The question here is at which thickness of a film with (010) faces the surface energy of FeNiB2 (Amm2) reaches 1.70 J/m², within 0.01 J/m². It is answered with CHGNet 0.3.0 calculations in the chgnet package. Calculations for this entry are available only at 4.3, 5.7, 7.1 and 8.6 Å.

Starting at 5.7 Å, the calculation gives 1.57 J/m². This is too low, and since a single run does not show which way to go, a second one is made at 8.6 Å, giving 1.54 J/m². Since the step led away from the target, the next setting, 4.3 Å, lies on the opposite side. It gives 1.70 J/m². With this the result falls inside the tolerance, so no further runs are needed.